Goal of this search: a minimum direct gap of 3.21 eV for ZnS (P6_3mc), with a tolerance of 0.02 eV. The setting varied is thickness of a film with (10-10) faces. Calculations use HSEsol in the unnamed code. The geometry was not relaxed here. That step used PBE beforehand. Only a limited set of settings is available. It consists of 6.7, 10, 13.3 and 16.7 Å.

The first run, at 16.7 Å, gives 2.85 eV.

At the end of the range, the first run gave a value that is too low. That leaves settings on one side only. Next is 10 Å, which gives 2.95 eV.

Right direction, too short a step. We go on to 6.7 Å and get 3.21 eV.

It meets the tolerance. In total the search took three runs.